The strain along the line at right angles to a shortest lattice vector under uniaxial stress at which MoS2 (single layer) reaches a set band gap

The target is a band gap of 1.89 eV for MoS2 (single layer), with a tolerance of 0.01 eV. The setting varied is the strain along the line at right angles to a shortest lattice vector under uniaxial stress. Each run uses PBEsol in VASP. Calculations are available only at -1.6, -0.8, 0, +0.8 and +1.6 %.

The search starts at 0 %. The result is 1.81 eV.

The result is too low. A single run cannot show the direction. The next run is at +1.6 %, and it gives 1.74 eV.

The last two runs define a straight line. It meets the target at about -1.83 %. The next run is at -1.6 %, the nearest available setting, and gives 1.90 eV.

This value is close enough to the target. The search is complete.